Setting the volume per atom of KLaHf2O6 (P4/mmm) by adjusting the pressure

Problem: at which pressure does the volume per atom of KLaHf2O6 (P4/mmm) reach 13.32 Å³, within 0.02 Å³? I answer this with PBEsol+D3(BJ)-ATM calculations in the unnamed plane-wave code. Runs are only possible at 0, 1.5, 3 and 6 GPa.

At 6 GPa I obtain 13.08 Å³. The result is too low. I know that pressure lowers the volume per atom, so the next setting is 1.5 GPa. It gives 13.38 Å³. A linear estimate from the last two runs puts the target at about 2.4 GPa. I use the nearest setting, 3 GPa, and obtain 13.28 Å³. No setting meets the tolerance. 1.5 GPa and 3 GPa are neighbours and bracket the target of 13.32 Å³, yet both miss it. I take 3 GPa as the closest, with 13.28 Å³, and note that linear interpolation puts the target at about 2.4 GPa.